## In search of the right biaxial strain in the (001) plane: the Fermi velocity of TiCd (P4/nmm)

For TiCd (P4/nmm), I searched for the biaxial strain in the (001) plane that sets its Fermi velocity to 3.246 ×10⁵ m/s, within 0.020 ×10⁵ m/s, using rev-vdW-DF2 in VASP. The settings available to me were limited to 0, +1, +2 and +3 %.

I began with +2 %, which gives 3.100 ×10⁵ m/s. Too low, but a single run does not show which way the value moves. A second run at +3 % gives 2.973 ×10⁵ m/s. By a straight line through the last two points, the target should lie around +0.9 %. At +1 %, the nearest setting, the result is 3.246 ×10⁵ m/s. This falls within the tolerance, and I stopped there.